The uniaxial stress of ZrSe2 (CdI2 type) should come to -1.05 GPa, within 0.20 GPa. Calculations in GPAW 26.7.0 with PBE+D3(BJ) show at which strain along [1-100] under uniaxial stress this happens. Runs are possible only at -2, -1, +1 and +2 %.

Starting at -2 %, the calculation returns -2.05 GPa. The value so far is too low. Since more stretching needs more tensile stress, the next run uses +1 %. It gives 1.06 GPa. The linear estimate from the last two runs is about -1.0 %. We run at -1 %, the closest available setting, and get -1.08 GPa. The result is close enough to the target of -1.05 GPa. The search stops here.